We look for the biaxial strain in the (110) plane that brings the volume per atom of TiO2 (rutile) to 11.084 Å³, allowing a deviation of 0.030 Å³. The runs are PBE calculations carried out in Quantum ESPRESSO. Here the available settings are -1.2, 0, +1.2 and +2.4 %, and results exist for no others.

A first calculation at 0 % yields 10.667 Å³. The result up to now is too low. It is known that stretching a crystal usually gives it more volume, so the setting should be changed in that sense, and we therefore try +2.4 %, obtaining 11.093 Å³. This meets the target of 11.084 Å³ within the tolerance, which ends the search.